Determination of the biaxial strain in the (001) plane at which ZnBeTeS (Cm) attains a specified volume per atom

The aim is to find the biaxial strain in the (001) plane at which ZnBeTeS (Cm) has a volume per atom of 20.29 Å³, to within 0.04 Å³. Calculations were performed with PBEsol using GPAW. Results exist for the settings -1.6, -0.8, 0, +0.8 and +1.6 % only. Intermediate settings were not computed.

The first run, at −0.8 %, gives 20.13 Å³.

As stretching a crystal usually gives it more volume, and the value obtained so far was too low, the search continued with +0.8 %. The result was 20.51 Å³.

On a straight line through the last two results, the target lies at approximately −0.13 %. At 0 %, the closest available setting, the value is 20.32 Å³.

As the result falls within the tolerance, the search is complete.